### Finding a crystal with a target elastic constant C11 among crystals that contain carbon

The aim is to find, among 13 crystals that contain carbon, one with an elastic constant C11 of 196.8 GPa to within 10.0 GPa. Each candidate is calculated in turn with PET-MAD-S 1.6 in UPET 0.3.1.

For each candidate, the formation energy is known from earlier calculations and is shown below.

```
candidate     structure  formation energy (eV/atom)
ZrC         zinc blende                       −0.43
NbSi3Ge2C2         P3m1                        0.30
Hf3Nb2C5         I4/mmm                       −0.96
Nb3Mo3C2N4        P-3m1                       −0.50
ZrNb4C2N3          R-3m                       −1.05
TiWC               P3m1                       −0.58
Si4GeSn3C8          R3m                        0.29
Hf4TiC2N3           R3m                       −1.63
TaNbC              P31m                       −0.66
Zr2VCN2            P3m1                       −1.45
Ge4Sn7C3            R3m                        0.55
Si5Ge6C            P3m1                        0.24
ZrTiC2         I4_1/amd                       −0.97
```

Among crystals that contain carbon, a higher formation energy has mostly gone with a lower elastic constant C11 in earlier results, and the search uses this as a guide.

1. Starting with NbSi3Ge2C2, we obtain 172.3 GPa.
2. This is too low, so the next candidate has a lower formation energy: Si5Ge6C, with 0.24 eV/atom. It gives 153.2 GPa.
3. Si5Ge6C did not follow the expected trend: its result lies further from the target. Other factors besides the formation energy matter, and the search continues. Since the value is below the target, we turn to Nb3Mo3C2N4, with a lower formation energy of −0.50 eV/atom. It returns 413.7 GPa.
4. Since the value is above the target, we turn to ZrC, with a higher formation energy of −0.43 eV/atom. It returns 194.4 GPa.

This crystal falls within the tolerance and is therefore the match. The search took four runs.